The question is which of 11 titanium vacancies has a defect formation energy of 14.67 eV, within 0.50 eV. The defect formation energy is calculated with PBEsol in VASP 6.6.1, one candidate at a time.

Values of the outward shift of the neighbours from earlier calculations are available for all candidates and are given in the table.

| candidate | crystal structure | defect | mean outward shift of neighbours (Å) |
|---|---|---|---|
| TiZn3 | Cu3Au type | Ti vacancy, cell of 31 atoms | -0.06 |
| SrCaTi2O6 | I-42m | Ti vacancy, cell of 39 atoms | 0.08 |
| TiTaWN3 | P3m1 | Ti vacancy, cell of 23 atoms | 0.07 |
| Ba2TiO4 | I4/mmm | Ti vacancy, cell of 34 atoms | 0.24 |
| TiTaCN | R3m | Ti vacancy, cell of 27 atoms | 0.06 |
| Hf3Ti4TaSi8 | Pm | Ti vacancy (site 3 of 4), cell of 31 atoms | -0.04 |
| BaTiO3 | R3m | Ti vacancy, cell of 34 atoms | 0.27 |
| ZrTi3N4 | Pm-3m | Ti vacancy, cell of 31 atoms | 0.08 |
| HfTiO4 | P2_12_12 | Ti vacancy, cell of 23 atoms | 0.19 |
| TiO2 | Fd-3m | Ti vacancy, cell of 23 atoms | -0.03 |
| TiCo2 | cubic Laves | Ti vacancy, cell of 23 atoms | -0.04 |

The choice was guided by earlier results for titanium vacancies, in which a larger outward shift of the neighbours usually accompanied a higher defect formation energy.

The first candidate is the Ti vacancy in ZrTi3N4, whose defect formation energy comes out as 3.58 eV.

As the value is below the target, the Ti vacancy in BaTiO3 is chosen next for its larger outward shift of the neighbours of 0.27 Å, and it gives 14.44 eV.

This crystal is therefore the one that was sought, and the search ended there.